We want to find, among 13 crystals of space group R3, one with a maximum zone-centre phonon frequency without LO shift of 306.09 cm⁻¹, give or take 50.00 cm⁻¹. Candidates are calculated one after another with SevenNet-0 in SevenNet.

The mean nearest-neighbour distance of each candidate is already known from earlier calculations and is listed below.

| candidate | mean nearest-neighbour distance (Å) |
|---|---|
| Ti2GaCuO6 | 1.922 |
| NaNb2AgO6 | 2.016 |
| La2RuBiO6 | 2.194 |
| Mg2GeSnO6 | 1.979 |
| CsKPbH6O6 | 1.327 |
| Ga5InSb6 | 2.708 |
| Si3Ge3N8 | 1.774 |
| TaNbH2O6 | 1.532 |
| AlIn3O6 | 2.021 |
| Ga5InAs6 | 2.505 |
| GaAgSn2O6 | 2.065 |
| Zn2SiSnO6 | 1.888 |
| Ga5InP6 | 2.397 |

Among crystals of space group R3, a larger mean nearest-neighbour distance has mostly gone with a lower maximum zone-centre phonon frequency without LO shift in earlier results. We use this to choose the next candidate.

1. Starting with CsKPbH6O6, the result is 3389.22 cm⁻¹.
2. The result is too high. Choosing a larger mean nearest-neighbour distance, we take Ga5InSb6, whose mean nearest-neighbour distance is 2.708 Å, and get 179.81 cm⁻¹.
3. The last two results, taken on a straight line, reach the target at a mean nearest-neighbour distance of approximately 2.654 Å. The candidate closest to this value is Ga5InAs6 (2.505 Å), for which the result is 217.21 cm⁻¹.
4. From a straight line through the last two results, the mean nearest-neighbour distance we want is about 2.023 Å. The nearest remaining candidate is AlIn3O6 (2.021 Å), giving 596.83 cm⁻¹.
5. The linear estimate from the last two results is a mean nearest-neighbour distance of about 2.392 Å. The closest remaining candidate is Ga5InP6, at 2.397 Å, which gives 337.62 cm⁻¹.

That makes this the crystal we were after, and the search is complete.